# Finding the uniaxial strain along z at which W (bcc) reaches a target pressure

We now ask at which uniaxial strain along z the pressure of W (bcc) reaches -1.9 GPa, to within 0.4 GPa, and we answer this with calculations using r2SCAN in the unnamed code. We should keep in mind that runs are possible only at +0.5, +1, +1.5, +2, +2.5 and +3 %.

At +1.5 %, the first calculation gives a value of -4.6 GPa.

We know that stretching a crystal lowers the pressure in it. With the current value too low, this points us toward +1 %, and the run there gives -3.1 GPa.

The straight line through the two most recent runs crosses the target at about +0.60 %. Taking the closest available setting, +0.5 %, we find -1.6 GPa.

This meets the target of -1.9 GPa within the tolerance, which brings the search to an end.